**Th (fcc): the share of Th replaced by Y required for a given lattice parameter a**

What share of Th replaced by Y brings the lattice parameter a of Th (fcc) to 5.0766 Å, within 0.0030 Å? This was settled by calculations with r2SCAN, using the unnamed plane-wave code. Only 0, 25, 50, 75 and 100 % are available as settings for these runs.

The search was started at 50 %, where 5.0627 Å was obtained. Too low a value was obtained, and one run does not show which way to go. A second run at 75 % gave 5.0762 Å. The target of 5.0766 Å is met within the tolerance, so no further runs were needed.